**Finding a crystal with a target electron affinity among films that contain selenium**

Which of the 11 films that contain selenium has an electron affinity within 0.06 eV of 3.20 eV? I calculated the candidates in turn with HSE06@PBE, using GPAW. These values refer to structures relaxed beforehand with PBEsol.

Earlier calculations provide the band gap for every candidate, as shown in the following table.

```
candidate          crystal structure                     film  band gap (eV)
MgZnSe2(11-20)                     –   8 Å, Se at the surface            3.4
MgCd3Se2S2(010)                   Cm                    4.2 Å            3.2
Zr3Sn3Se2S10(110)                  –   8 Å, Se at the surface            1.7
ZnBe2CdTe3Se(010)                 Cm                    6.2 Å            2.3
Mg3Se2S(010)                  Cmc2_1                   10.8 Å            3.7
MgCdSe2(11-20)                  P3m1                    4.3 Å            3.4
BiSeCl(001)                     Pnma                   11.2 Å            2.4
Zn2TeSe(11-20)                  P3m1                    6.2 Å            2.9
GePbSe2(110)                       –   9 Å, Ge at the surface            1.1
Cd3Te2Se(110)                      –  14 Å, Se at the surface            1.7
Hg3SeS2(110)                       –  12 Å, Se at the surface            1.0
```

The choice of the next candidate is guided by earlier results for films that contain selenium, in which a larger band gap mostly coincided with a smaller electron affinity.

1. Starting with Hg3SeS2(110), the result is 4.76 eV.
2. That is too high, so the next candidate should have a larger band gap: MgZnSe2(11-20), at 3.4 eV. It gave 3.32 eV.
3. A linear estimate from the last two points places the target near a band gap of 3.6 eV. The closest remaining candidate is Mg3Se2S(010), at 3.7 eV, which yielded 3.16 eV.

The result agrees with 3.20 eV, which identifies this crystal as the one sought.